Task: find the share of In replaced by Ga at which the volume per atom of Al2In3As4P (Cm) reaches 24.699 Å³ within 0.200 Å³, using PBE calculations in VASP. Runs are possible only at 0, 33.3, 66.7 and 100 %.

The first run, at 100 %, gives 23.067 Å³. With the extreme setting the value is too low, which leaves settings on one side only. 66.7 % comes next and gives 24.108 Å³.

A linear estimate puts the target at about 48 %, so 33.3 % is next and gives 25.164 Å³. No setting meets the tolerance. 33.3 % and 66.7 % are neighbours whose results bracket 24.699 Å³, and the closer one is 33.3 % (25.164 Å³). Linear interpolation puts the target near 48 %.